Here the task is to pick, out of 12 crystals that contain arsenic, one whose shear modulus is 36 GPa, within 1 GPa. Each candidate is run separately with PET-OMat-S in UPET.

Here is the mean nearest-neighbour distance for each candidate, taken from earlier calculations:

```
candidate    structure  mean nearest-neighbour distance (Å)
TaAs         NiAs type                                2.636
GaIn3Bi3As        Pmm2                                2.821
Al6Sb2AsP3          C2                                2.462
Ga5As4P            I-4                                2.442
AlIn5As6          Pmm2                                2.611
Al7As2P3N2        Imm2                                2.227
SrIrAs        P6_3/mmc                                2.741
SrCa2As2         P-3m1                                3.008
Al3GaSbAs3        Ima2                                2.510
Al4Sb2AsP           P1                                2.492
Ga2In2SbAs3         Pm                                2.567
AlGa4As2P3         R3m                                2.404
```

To pick the next candidate, it helps that earlier results for crystals that contain arsenic show the shear modulus mostly falling as the mean nearest-neighbour distance rises: a larger mean nearest-neighbour distance tends to mean a lower shear modulus.

1. A first run on Ga2In2SbAs3 yields 28 GPa.
2. To bring the value up, Al3GaSbAs3 is next, as its mean nearest-neighbour distance is smaller (2.510 Å). The result is 36 GPa.

It falls within the tolerance, so the crystal has been found.